We search among 10 crystals of two elements for one with a band gap of 2.31 eV within 0.20 eV, computing one candidate after the other with G0W0@PBE in ABINIT. A relaxation with r2SCAN+D3(BJ) provides the crystal structures used here. Each candidate comes with a known mean atomic mass, listed below.

```json
[
  {"candidate": "BeCl2", "structure": "CdI2 type", "mean atomic mass (u)": 26.6},
  {"candidate": "SnF4", "structure": "I4/mmm", "mean atomic mass (u)": 38.9},
  {"candidate": "BaS2", "structure": "Cmmm", "mean atomic mass (u)": 67.2},
  {"candidate": "HgBr2", "structure": "P4_2/nmc", "mean atomic mass (u)": 120.1},
  {"candidate": "HBr", "structure": "Cmc2_1", "mean atomic mass (u)": 40.5},
  {"candidate": "HBr", "structure": "I4mm", "mean atomic mass (u)": 40.5},
  {"candidate": "H2S", "structure": "P4_2nm", "mean atomic mass (u)": 11.4},
  {"candidate": "ZrSe2", "structure": "CdI2 type", "mean atomic mass (u)": 83.1},
  {"candidate": "InSe", "structure": "C2/m", "mean atomic mass (u)": 96.9},
  {"candidate": "HgBr2", "structure": "Cmc2_1", "mean atomic mass (u)": 120.1}
]
```

Earlier results on crystals of two elements guide the search. In that group, crystals whose mean atomic mass is higher mostly have a smaller band gap.

1. First we compute InSe and find a band gap of 1.59 eV.
2. The value lies below the target, so the next candidate has a lower mean atomic mass: ZrSe2 at 83.1 u, giving 0.88 eV.
3. Contrary to the rule, ZrSe2 lands further from the target, so other factors besides the mean atomic mass matter. We continue. We need a lower mean atomic mass and take BaS2, with 67.2 u. It returns 2.33 eV.

With this the target 2.31 eV is reached, and this crystal is our answer. The search uses three runs.